The task is to find the biaxial strain in the (001) plane at which the density of CrNiO4 (Cmcm) reaches 4.58 g/cm³, within 0.01 g/cm³. This is determined by calculations with LDA in VASP. Runs are limited to -0.8, 0, +0.8 and +1.6 %.

At 0 %, the calculated value is 4.62 g/cm³. Stretching a crystal usually lowers its density, and the value so far is too high. The next run accordingly uses +1.6 % and yields 4.54 g/cm³. A straight line through the last two runs reaches the target at about +0.80 %. The nearest available setting is +0.8 %, which gives 4.58 g/cm³. The deviation from the target is within the tolerance, which ends the search.

The runs described above are listed below in the order in which they were performed.

```
strain (%)  density (g/cm³)
0                      4.62
1.6                    4.54
0.8                    4.58
```